We search for the biaxial strain in the (001) plane that brings the in-plane stress of IrO2 (rutile) to 3.1 GPa within 0.7 GPa, using PBEsol in VASP 6.6.1. The available runs cover -1.5, -0.75, +0.75 and +1.5 % and no settings in between.

The first run, at -0.75 %, gives -3.6 GPa. The current result is too low, and more stretching needs more tensile stress. The search therefore tries +0.75 % next and obtains 3.4 GPa. The result lies within the tolerance, which ends the search after two runs.